Which pressure brings the density of BiSe (rock salt) to a set value?

You vary the pressure for BiSe (rock salt) until its density comes to 8.81 g/cm³ within 0.02 g/cm³. The calculations run in VASP 6.6.1 with PBE+D4. For this task, you pick your runs from 0, 1, 2 and 3 GPa and from nothing else.

The search begins at 3 GPa, which gives 8.92 g/cm³. The current value is too high. From physics we know that pressure raises the density, so 2 GPa is the sensible next choice. It yields 8.80 g/cm³. That meets the target within the tolerance. The search ends here, after two runs. If you interpolate between the runs, you get about 2.08 GPa for exactly 8.81 g/cm³.